The volume per atom of SiGeSn (Pmm2) is to reach 25.413 Å³, within 0.010 Å³, by a suitable choice of strain along [001] under uniaxial stress. Calculations with PET-OMAD-S in UPET 0.3.1 find it. The search is restricted to -1.5, -0.75, 0, +0.75 and +1.5 %, since no other settings can be run.

At 0 %, the first run gives 25.353 Å³.

The value is too low. We know that stretching a crystal usually gives it more volume, so +1.5 % is the setting to try, and it yields 25.467 Å³.

A straight line through the last two runs reaches the target at about +0.79 %. The nearest available setting is +0.75 %, which gives 25.407 Å³.

This is within the tolerance, and the search stops here, after three runs.